Using PBEsol in SIESTA 5.4.2, we search for the pressure at which the maximum zone-centre phonon frequency without LO shift of PdTe2 (CdI2 type) equals 191.04 cm⁻¹ within 1.00 cm⁻¹. Keep in mind that runs exist for 0, 2, 4, 6 and 8 GPa only.

We start at 0 GPa and get 179.67 cm⁻¹. Our first run sat at the end of the range of settings, and its value came out too low. Only settings on one side remain, so we try 4 GPa next, which gives 190.94 cm⁻¹. This lies within the tolerance of the target, so no further runs are needed.